Which of 11 crystals that contain iron has a net spin moment per atom of 1.401 μB, within 0.040 μB? The net spin moment per atom is computed one candidate at a time with PBE in VASP 6.6.1.

Earlier calculations give the density of states near the Fermi level of each candidate:

| candidate | structure | DOS within 0.2 eV of the Fermi level (states/eV per atom) |
|---|---|---|
| La2CrFeO6 | R-3 | 0.62 |
| FeAu3 | C2/m | 0.73 |
| FeNi3 | Pmmm | 1.04 |
| Fe5Co | P-3m1 | 1.41 |
| Lu2Al3Fe | R-3m | 0.78 |
| Y2MnFeO6 | Fm-3m | 0.27 |
| Fe2Co2Au3 | I4mm | 1.00 |
| FeCoNi2 | I-4m2 | 1.06 |
| Fe2CuAuSb2 | P-4m2 | 0.82 |
| Fe3GeS4O | P-6m2 | 1.05 |
| FeCuPt2O4 | C2/m | 0.64 |

Going by past results for crystals that contain iron, those with a higher density of states near the Fermi level mostly show a larger net spin moment per atom, and the candidate is chosen accordingly.

I started with Fe5Co. Its net spin moment per atom comes out as 1.543 μB. Too high. A lower density of states near the Fermi level should help, so FeCoNi2 (1.06 states/eV per atom) comes next and yields 1.381 μB. It matches 1.401 μB, which ends the search after two runs.